We require the share of As replaced by P that brings the volume per atom of CdSnAs2 (I-42d) to 26.66 Å³ (tolerance 0.20 Å³). Runs were made with the unnamed plane-wave code at the PBE level. Calculations can only be run at the following settings: 0, 25, 50, 75 and 100 %.

We began at 100 %, which gives 26.19 Å³. The first result, taken at the end of the range, falls short of the target. That leaves settings on one side only, and 50 % is tried next, giving 27.74 Å³. A straight line through the last two runs suggests 85 %. The nearest setting that can be used is 75 %, giving 26.94 Å³. No available setting is acceptable. The results for 75 % and 100 %, adjacent in the range, lie either side of the target of 26.66 Å³ but both outside tolerance. 75 % gives the nearer value, 26.94 Å³, and linear interpolation suggests about 84 %.

All calculations referred to above are set out below in the order performed.

```json
[
  {"share replaced (%)": 100, "volume per atom (Å³)": 26.19},
  {"share replaced (%)": 50, "volume per atom (Å³)": 27.74},
  {"share replaced (%)": 75, "volume per atom (Å³)": 26.94}
]
```